For Hf2Ge (I4/mcm), the mean nearest-neighbour distance should come to 2.795 Å, within 0.002 Å, and the task is to find the thickness of a film with (101) faces that does this. Calculations are made with SevenNet-0 in SevenNet. The calculations can be set up at 4.1, 6.1, 8.2 and 10.2 Å, and at no other settings.

The first run, at 10.2 Å, gives 2.763 Å. Only one direction is open now. The first run used the setting at the edge of the range and fell short, so the next run uses 6.1 Å. Its result is 2.774 Å. Closer, but not there yet. I continue to 4.1 Å and get 2.794 Å. The result is within the tolerance, so no further runs are needed. The search took three runs in total.